There are 10 crystals of four elements to choose from. We want one whose shear modulus is 38.76 GPa, within 2.00 GPa, and we calculate one candidate at a time with MACE-MPA-0+D3(BJ) in MACE. Earlier calculations provide a useful starting point. The table lists the formation energy of every candidate.

| candidate | structure | formation energy (eV/atom) |
|---|---|---|
| La4Sc3InO12 | P-1 | -3.5352 |
| Sr2HfGeO6 | Fm-3m | -3.1064 |
| Li2Mg2CO | R3m | -0.8082 |
| Zn4SiGeO8 | I-4 | -1.9622 |
| Ba2ZrPdO6 | Fm-3m | -2.5309 |
| Al4TeSe2S | P3 | -0.6173 |
| Rb2KNaS6 | Cm | -0.9072 |
| Ca2TiSnO6 | Fm-3m | -2.8355 |
| ZrGe2SnO6 | R3m | -2.0565 |
| Bi2Sb2Te3Se3 | Pm | -0.2752 |

Among crystals of four elements, a higher formation energy has mostly gone with a lower shear modulus in earlier results. This helps us decide which candidate to try.

The first candidate is Bi2Sb2Te3Se3, which gives 16.08 GPa. That is too low, so next we pick a crystal with a lower formation energy: Rb2KNaS6, at -0.9072 eV/atom. It gives 8.51 GPa. With Rb2KNaS6 we moved away from the target, not toward it. The formation energy is a guide, not a rule, so the search continues. We are below the target, so the next crystal should have a lower formation energy. Zn4SiGeO8 fits, with -1.9622 eV/atom, and gives 38.37 GPa. The result lies within the tolerance, so we have found the crystal we wanted after three runs.